We search 13 crystals of four elements for one whose band gap equals 0.68 eV within 0.08 eV. Each candidate in turn gets a calculation with PBEsol in Quantum ESPRESSO 7.5.

The following table collects the formation energy of the candidates, as earlier calculations give it.

```
candidate             formation energy (eV/atom)
LaCN2F (Cmcm)                            -1.7605
TiNiCuW (F-43m)                           0.1425
GaInAsN (I2_12_12_1)                     -0.1398
NbSbCS (Imm2)                            -0.0511
NbMo2CN2 (Pm)                            -0.5847
Cs2Cd2Br3Cl3 (R-3m)                      -1.4570
Pd3PtSi3Ge (Pm)                          -0.6164
Na6InAuS4 (R-3)                          -0.7368
BaSrPb2O6 (P4mm)                         -1.7304
Al3InSb2As2 (Fmm2)                       -0.2128
YSc2InN4 (Cmme)                          -1.4267
MgZn2CdO4 (Ima2)                         -1.6058
SrTi2PbO6 (I4mm)                         -2.8376
```

Among crystals of four elements, a higher formation energy mostly goes with a smaller band gap, as earlier results show. The search uses this to choose its candidates.

The search starts with LaCN2F, whose band gap comes out as 2.60 eV. A higher formation energy should bring the value down, so we try TiNiCuW (0.1425 eV/atom) and find 0.00 eV. The last two points, on a straight line, place the target near a formation energy of -0.3552 eV/atom. We choose Al3InSb2As2, whose formation energy of -0.2128 eV/atom comes closest, and obtain 0.47 eV. A linear estimate from the last two results points to a formation energy near -0.3716 eV/atom. The closest remaining candidate is NbMo2CN2 (-0.5847 eV/atom), which yields 0.00 eV. With NbMo2CN2, the result departs from the target despite the rule of thumb, so the formation energy alone does not settle it. Since the value is too low, we choose YSc2InN4, with a lower formation energy of -1.4267 eV/atom. The calculation gives 0.67 eV. So the search ends here, with the crystal it looks for.